At which share of S replaced by Te does the lattice parameter b of NbWS4 (single layer) reach 5.72 Å, within 0.02 Å? I answer this question with calculations using LDA in VASP 6.6.1. Calculations are available only at the following settings: 0, 25, 50, 75 and 100 %.

The first run, at 50 %, gives 5.78 Å. Being above the target, this result calls for a second run to establish the direction. At 25 % I obtain 5.72 Å. This lies within the tolerance of the target, so I end the search here, after two runs.